The Fermi velocity of Ti2SiN (R-3m) should come to 4.053 ×10⁵ m/s, within 0.008 ×10⁵ m/s. Calculations in VASP 6.6.1 with r2SCAN show at which biaxial strain in the (11-20) plane this happens. Runs are possible only at 0, +0.75, +1.5 and +2.25 %.

At 0 %, the first result is 4.219 ×10⁵ m/s. The opening run takes an extreme setting. Its value comes out too high, so only the settings on one side stay in play. Next is +0.75 %, which gives 4.152 ×10⁵ m/s. The last step helped but did not go far enough. We push on to +2.25 %, which gives 4.052 ×10⁵ m/s. With this result inside the tolerance, the search ends. It takes three runs in all.

In order of execution, the runs are as follows.

```
strain (%)  mean Fermi velocity (×10⁵ m/s)
0                                    4.219
0.75                                 4.152
2.25                                 4.052
```